V3B4 (Immm): biaxial strain in the (010) plane required for a given mean nearest-neighbour distance

The biaxial strain in the (010) plane is sought at which V3B4 (Immm) has a mean nearest-neighbour distance of 1.934 Å (tolerance 0.002 Å). Runs are done with PBEsol in VASP. No settings other than -2, -1, 0, +1 and +2 % can be run.

Starting at 0 %, the result is 1.946 Å.

The result so far is too high, and stretching a crystal usually moves its atoms apart. On that basis the search continues with −2 %, which returns 1.922 Å.

The last two runs, joined by a straight line, point to roughly −1.0 %. Run at −1 %: 1.934 Å.

This agrees with the target within tolerance, which ends the search.